**Identification of a crystal with a specified minimum direct gap among crystals that contain sodium**

Among 14 crystals that contain sodium, a crystal with a minimum direct gap of 6.71 eV ± 0.20 eV is sought. Candidates are calculated one after another using Quantum ESPRESSO at the AM05 level. The geometries were taken from an earlier relaxation with PBE.

The mean atomic mass is known for all candidates, as shown in the table.

\begin{tabular}{lrr}
\hline
candidate & structure & mean atomic mass (u) \\
\hline
NaBiO2 & R-3m & 66 \\
NaBiTe2 & R-3m & 122 \\
Na2Hf2O5 & P4/mmm & 54 \\
Rb2NaBiCl6 & P4/mmm & 62 \\
NaLiB2O4 & I-4 & 14 \\
Na2Si2O5 & P4/mmm & 20 \\
NaBr & rock salt & 51 \\
NaLiI6O16 & P-4 & 44 \\
NaLaZr2O6 & I-42m & 44 \\
NaZr2BiO6 & Fm-3m & 51 \\
Na2GaCoO4 & P-3m1 & 30 \\
NaLiSO4 & P6\_3 & 18 \\
NaLaZr2O6 & Imm2 & 44 \\
NaLaZr2O6 & Fm-3m & 44 \\
\hline
\end{tabular}

In earlier results for crystals that contain sodium, the mean atomic mass and the minimum direct gap mostly move in opposite directions: a higher mean atomic mass goes with a smaller minimum direct gap. This trend is used in selecting the next candidate. NaZr2BiO6 was calculated first and yielded 0.84 eV. As the last result is too low, NaLiSO4, with a lower mean atomic mass (18 u), was calculated next and gave 5.09 eV. Being below the target, the result points to a lower mean atomic mass. For NaLiB2O4 (mean atomic mass 14 u), the calculation gave 6.75 eV. With this result inside the tolerance, the search among the crystals was concluded after three runs.